Target elastic constant C33 among crystals of three elements

Search over 14 crystals of three elements for an elastic constant C33 of 562.3 GPa within 20.0 GPa. Method: HSE06 in the unnamed plane-wave code, one candidate per run.

The table lists the volume per atom of every candidate, as known from earlier calculations.

```
candidate  structure  volume per atom (Å³)
ZrTiAg        P4/nmm                19.150
NbNi2Rh       P4/mmm                12.751
Ta2VC3         P-3m1                10.278
CoPtBr6          R-3                25.660
Ta6As5P        P-62m                16.924
Ba4CaO5         I4/m                19.671
ZrTiC2         P-3m1                11.453
CaPbO3           R-3                14.351
Al4GaN5         R-3m                 8.415
GaNi5P        P4/mmm                11.231
WMoN2           P3m1                11.541
Pt2WMo        P4/mmm                15.049
Ga2SiS         I-42d                21.715
TaNbGe        I4/mmm                17.188
```

For crystals of three elements, earlier results link a larger volume per atom mostly to a lower elastic constant C33. The next candidate is picked accordingly.

For ZrTiAg, tried first, the elastic constant C33 comes out at 186.7 GPa. Below the target, so a smaller volume per atom is needed: GaNi5P, at 11.231 Å³, gives 318.4 GPa. Too low. Next is Al4GaN5, whose volume per atom is smaller (8.415 Å³). Result: 689.9 GPa. A linear estimate places the target near a volume per atom of 9.382 Å³. Of the remaining candidates, Ta2VC3 (10.278 Å³) is closest and yields 602.1 GPa. The search closes without a find. Between 10.278 Å³ and 11.231 Å³, where the results and the guiding rule put the volume per atom of the wanted crystal, there is no untried candidate. Of all results, the one for Ta2VC3 came closest, at 602.1 GPa.